### Finding a crystal with a chosen density among crystals of space group R3m that contain sulfur

Question: which of 9 crystals of space group R3m that contain sulfur has a density of 7.7 g/cm³, within 0.2 g/cm³? The density is calculated one candidate at a time with MACE-MPA-0+D3(BJ) in MACE 0.3.16.

The table lists the mean atomic mass, known beforehand, for each candidate.

```
candidate,mean atomic mass (u)
ZnHgS2,82.5
ScSb3Te5S,108.0
Sc4ZnAs4S,57.7
BiAsTe2S,114.2
Bi2Te2S,141.0
WS2,82.7
Ga2SeS,62.6
Zn3Cd2Se2S3,67.5
Al2CS,24.5
```

Earlier results for crystals of space group R3m that contain sulfur show that those with a higher mean atomic mass mostly have a higher density. This guides the choice of the next candidate.

Run 1, BiAsTe2S: 6.6 g/cm³. To bring the value up, Bi2Te2S is chosen for its higher mean atomic mass (141.0 u). Result: 7.6 g/cm³. The result is close enough to 7.7 g/cm³, and the search ends with this crystal.